This search varies the thickness of a film with (11-20) faces for MgO (wurtzite). The target is an electron affinity of 2.08 eV, give or take 0.01 eV. The calculations use r2SCAN in the unnamed code. Runs are possible only at 5, 6.6, 8.3 and 9.9 Å.

At 8.3 Å, the first run yields 2.10 eV. The value is too high. With one point the direction is unclear. At 5 Å, the second run gives 2.20 eV. The value moved away from the target. So we turn around and run at 9.9 Å. The result is 2.08 eV. The tolerance is met, so the search ends. It took three runs in total.